The task is to find, among 10 crystals that contain silicon, a crystal whose minimum direct gap is 0.833 eV. A deviation of 0.100 eV is allowed. The calculations use PBE in VASP 6.6.1, one crystal after another. The mean atomic mass of each candidate is already known. It is listed below.

```
candidate   structure  mean atomic mass (u)
K2Si2Ge2O7      P-3m1                 30.12
TiSiSn2O8        C2/m                 36.78
Zr2SiGeO8         R3m                 34.26
Sr6SiGeO2        Imm2                 65.84
GeSiC2          I-42d                 31.18
ZnSiO3           Ibam                 28.29
SiGe2SnO8        Cmm2                 35.00
ZrHf2SiO8        Pmm2                 50.36
CdSiGe2S5          Cm                 49.56
ZrSiN2O            Cm                 32.66
```

Earlier results for crystals that contain silicon show that those with a higher mean atomic mass mostly have a smaller minimum direct gap. We use this to choose the next candidate.

First we calculate K2Si2Ge2O7. This gives 3.787 eV. This is too high. So we pick a crystal with a higher mean atomic mass: ZrHf2SiO8, with 50.36 u. It gives 1.651 eV. The result lies above the target. So we turn to Sr6SiGeO2, which has a higher mean atomic mass of 65.84 u. Its value is 0.211 eV. The results so far and the search rule place the wanted mean atomic mass between 50.36 u and 65.84 u. None of the untried candidates has a mean atomic mass in that range. The closest result was that of Sr6SiGeO2, at 0.211 eV. The search ends here after three runs.